The target is a density of 12.44 g/cm³ ± 0.03 g/cm³ for PtSi (Pnma). The biaxial strain in the (001) plane is varied, and each setting is evaluated with PET-OMAD-S in UPET. Runs can be carried out at -1.5, 0, +1.5 and +3 % and at no other settings.

Starting at +3 % gave 12.08 g/cm³. Because stretching a crystal usually lowers its density, a result that is too low indicates on which side the next setting lies. 0 % was therefore run, giving 12.46 g/cm³. With this result inside the tolerance, the search was concluded after two runs.